# Finding a crystal with a set elastic constant C12 among crystals that contain arsenic

The task is to find which of 12 crystals that contain arsenic has an elastic constant C12 of 105.77 GPa, within 1.00 GPa. The elastic constant C12 is calculated one candidate at a time with LDA in GPAW. From earlier calculations, the mean nearest-neighbour distance of each candidate is already known:

```
candidate   structure  mean nearest-neighbour distance (Å)
In2BAsP2        I-4m2                                2.311
ScGaAsP           R3m                                2.426
AlInAs2           R3m                                2.477
SrLiAs          P-6m2                                2.748
Na2MgZnAs2      P-4m2                                2.709
AlAs             Pa-3                                2.409
BaAgAs       P6_3/mmc                                2.877
GaAlAs2           R3m                                2.439
Ba2TaAsO6       Fm-3m                                2.171
Al2BAs2P        I-4m2                                2.241
AlGa2As3         P3m1                                2.436
In3AsP2          P3m1                                2.531
```

The choice is guided by earlier results for crystals that contain arsenic: in those, a larger mean nearest-neighbour distance mostly came with a lower elastic constant C12.

The search begins with GaAlAs2. Its elastic constant C12 is 47.89 GPa. This is less than the target, which points toward a smaller mean nearest-neighbour distance. Ba2TaAsO6, with 2.171 Å, gives 106.10 GPa. That is close enough to 105.77 GPa, so the search stops with this crystal.